At which biaxial strain in the (0001) plane does the mean nearest-neighbour distance of CuAgAuSn (P3m1) reach 2.583 Å, within 0.001 Å? We answer this with PBEsol calculations in VASP 6.6.1. Our calculations admit no settings other than -3, -2, -1 and 0 %.

The first run, at 0 %, gives 2.574 Å. An extreme setting starts the search, and its result falls short of the target. This leaves candidates on one side only. Among them, -1 % comes next and gives 2.576 Å. We continue in the same direction, since the last step does not go far enough, and run at -2 %. This gives 2.583 Å. The value falls within the tolerance, which concludes the search.